Screening crystals that contain oxygen for a target volume per atom

Which of 13 crystals that contain oxygen has a volume per atom of 12.07 Å³, within 0.10 Å³? Candidates are calculated one at a time with SevenNet-l3i5+D3(BJ) in SevenNet.

The mean atomic mass of each candidate is already known:

```
candidate,structure,mean atomic mass (u)
LaScFeBiO6,R3,54
MgTi2O5,Cmcm,25
MgHf2CdO6,R3,59
Ba2ZrHfO6,P4/mmm,64
Al2CO,F-43m,20
Zr3HfO8,I-42m,48
Ba2ZrHfO6,I4/m,64
CaTi2PbO6,I-42m,44
LaY2ScO6,R3,46
SiCO4,C222_1,17
Mg2Ga2O5,P2_1/m,30
MgZn2O3,Cmc2_1,34
Y2O3,P-3m1,45
```

Within crystals that contain oxygen, candidates with a higher mean atomic mass have mostly shown a larger volume per atom in earlier results, which directs the selection.

LaY2ScO6 comes first and gives 14.25 Å³. Too high. A candidate with a lower mean atomic mass is next, Al2CO (20 u), which gives 11.43 Å³. The last two results give a linear estimate of about 26 u for the mean atomic mass, so MgTi2O5, at 25 u, is next. It gives 11.46 Å³. Since the value is too low, the next candidate is Mg2Ga2O5, whose mean atomic mass is higher (30 u). Result: 12.02 Å³. This crystal is the one sought, and the search ends.